The task is to find, among 12 crystals of four elements, one with an effective hole mass of 0.99 mₑ ± 0.07 mₑ. Candidates are calculated one after another with rVV10 in VASP.

The following values of band gap come from earlier calculations on the candidates.

| candidate | band gap (eV) |
|---|---|
| Sc2GeSb2Te7 (P3m1) | 0.5 |
| ThCa2HfBr12 (Pmm2) | 1.1 |
| GeBiSbSe4 (R3m) | 0.4 |
| ScGe2SbS5 (P3m1) | 0.8 |
| H4CSN2 (P-42_1m) | 3.5 |
| Sc3GeSbS7 (P3m1) | 0.8 |
| InBi2SbS6 (R3m) | 0.6 |
| H2SeC4N (P2_1/c) | 2.6 |
| HfSnN2F2 (P-4m2) | 1.4 |
| Al2In2BN5 (R3m) | 0.6 |
| Ge2BiSbTe5 (P3m1) | 0.5 |
| AlGaIn2O6 (P-6m2) | 1.4 |

The choice of candidates is guided by a trend seen in earlier results for crystals of four elements: where the band gap is larger, the effective hole mass is mostly larger as well.

The first run is for GeBiSbSe4 and gives 0.49 mₑ. Because the last result falls short of the target, ThCa2HfBr12 is taken next for its larger band gap of 1.1 eV. Its result is 1.01 mₑ. With this the search is complete. This crystal meets the target of 0.99 mₑ within the tolerance.